Among 10 crystals that contain selenium, one with a band gap of 0.59 eV within 0.05 eV is sought. PBE+D3 calculations in SIESTA treat one candidate at a time. The geometries were relaxed with r2SCAN+D3(BJ) prior to these calculations.

For every candidate the mean atomic mass is available beforehand:

```json
[
  {"candidate": "Al8Se5S3 (P3m1)", "mean atomic mass (u)": 44.2},
  {"candidate": "LiH3Se3C (Pna2_1)", "mean atomic mass (u)": 32.4},
  {"candidate": "Ga8Se5S3 (P3m1)", "mean atomic mass (u)": 65.6},
  {"candidate": "Ga2TeSe (P6_3mc)", "mean atomic mass (u)": 86.5},
  {"candidate": "K2SeBr3Cl3 (R-3m)", "mean atomic mass (u)": 55.9},
  {"candidate": "RbKSeBr3Cl3 (R3m)", "mean atomic mass (u)": 61.1},
  {"candidate": "Rb3KSe2Br6Cl6 (R3m)", "mean atomic mass (u)": 63.6},
  {"candidate": "In8Se5S3 (P3m1)", "mean atomic mass (u)": 88.1},
  {"candidate": "RbK3Se2Br6Cl6 (R3m)", "mean atomic mass (u)": 58.5},
  {"candidate": "Ga2SeS (P3m1)", "mean atomic mass (u)": 62.6}
]
```

The candidates are crystals that contain selenium. Earlier results for crystals that contain selenium indicate that a higher mean atomic mass mostly comes with a smaller band gap, and this guides which candidate is tried.

First candidate: K2SeBr3Cl3, giving 1.81 eV.

This is too high, so a crystal with a higher mean atomic mass is next: In8Se5S3, with 88.1 u. It gives 0.59 eV.

This crystal is the one that was looked for. No further candidates are checked.